Finding the share of Ba replaced by Sr at which BaSiN2 (Cmce) has a given lattice parameter b

We want the lattice parameter b of BaSiN2 (Cmce) to be 11.17 Å, within 0.02 Å. The question is which share of Ba replaced by Sr gives this. Calculations with PET-MAD-S 1.6 in UPET answer it. Calculations are available only at 0, 25, 50, 75 and 100 %.

Start with 100 %. The calculation returns 11.08 Å.
Since the first run sits at the end of the range and gives a value that is too low, only one direction is open. We try 50 %. This gives 11.29 Å.
The last two runs define a straight line. On it, the target lies at roughly 79 %. The closest setting we can use is 75 %, which gives 11.18 Å.
This value is close enough to the target of 11.17 Å. The search stops here.